PBE+D3(BJ) calculations in GPAW, one candidate at a time, are used to find which of 17 crystals of space group Cm has a density of 5.404 g/cm³ to within 0.200 g/cm³. The table lists the mean atomic mass, known beforehand, for each candidate.

| candidate | mean atomic mass (u) |
|---|---|
| ZrHfTaSe6 | 102.72 |
| ReWMoS6 | 73.15 |
| WMoO4 | 57.30 |
| Ta2Se3S | 105.15 |
| Al3Se2S | 45.16 |
| Ta2PdSeS5 | 78.62 |
| VBiSe4 | 95.97 |
| Bi3SbTe6 | 151.43 |
| Pt2TeSeS2 | 110.14 |
| AsPTeSe2 | 78.29 |
| Ti2TeSe2S | 68.89 |
| ZrHf2TeS5 | 81.79 |
| NbWO4 | 56.79 |
| InBi2SbS6 | 84.69 |
| Hf3TaSe7S | 108.44 |
| W3TeS5 | 93.27 |
| Pt3Se5S | 112.46 |

Earlier results for crystals of space group Cm show that those with a higher mean atomic mass mostly have a higher density. This guides the choice of the next candidate.

The search starts at Hf3TaSe7S, which gives a density of 7.865 g/cm³.

To bring the value down, Ti2TeSe2S is chosen for its lower mean atomic mass (68.89 u). Result: 5.381 g/cm³.

This crystal meets the target within the tolerance. The search stops here.